Among 10 crystals of space group P4/mmm, we look for one with an elastic constant C11 of 328.8 GPa, to within 10.0 GPa. Candidates are calculated one after another with SevenNet-l3i5+D3(BJ) in SevenNet 0.13.0.

Table: formation energy for each candidate, taken from earlier calculations.

```
candidate  formation energy (eV/atom)
Ba2TaAlO6                      -3.036
Sr2ScNbO6                      -3.104
ScInN2                         -0.942
K2CdBr2F2                      -2.109
K2CdI2F2                       -1.989
CsN3                           -0.282
Ca2TiSiO6                      -3.052
Sr2ScTaO6                      -3.227
K2CdCl2F2                      -2.173
La2ScAlO6                      -3.414
```

For crystals of space group P4/mmm, earlier results link formation energy and elastic constant C11: where the formation energy is higher, the elastic constant C11 is mostly lower. This trend guides the choice. For the first candidate, Ba2TaAlO6, the result is 305.6 GPa. Below the target: the next choice is Sr2ScTaO6, with a lower formation energy of -3.227 eV/atom, giving 334.1 GPa. This is the crystal sought. It was found after two runs.